This record follows a search through 12 crystals of space group P-3m1 for a minimum direct gap of 4.74 eV, within 0.20 eV. Each candidate is calculated in turn with PBE, using GPAW 26.7.0. The atomic positions and cell shapes were taken from a prior relaxation with PBEsol. Before the search, we already know the mean atomic mass of each candidate, as listed below.

| candidate | mean atomic mass (u) |
|---|---|
| La2O3 | 65.16 |
| ScIn3O6 | 48.54 |
| LaIn2AsO6 | 53.95 |
| Hf2SnO6 | 63.52 |
| Cs2HfF6 | 62.03 |
| Ba3ZrPb2O9 | 70.77 |
| SrCd2P2 | 74.88 |
| SrMg2As2 | 57.21 |
| Y2O3 | 45.16 |
| K3NaS2O8 | 23.74 |
| KTlBr2 | 100.82 |
| Pb6SeS5 | 123.54 |

The choice is guided by what earlier results show for crystals of space group P-3m1: where the mean atomic mass is higher, the minimum direct gap is mostly smaller. For the first candidate, SrMg2As2, the minimum direct gap comes out as 1.55 eV. Too low. Moving to a lower mean atomic mass, the search takes K3NaS2O8, at 23.74 u, which returns 5.74 eV. Since the result exceeds the target, the next choice is Y2O3, whose mean atomic mass of 45.16 u is higher. It yields 4.70 eV. So this is the crystal that was looked for, and no further candidates need to be checked.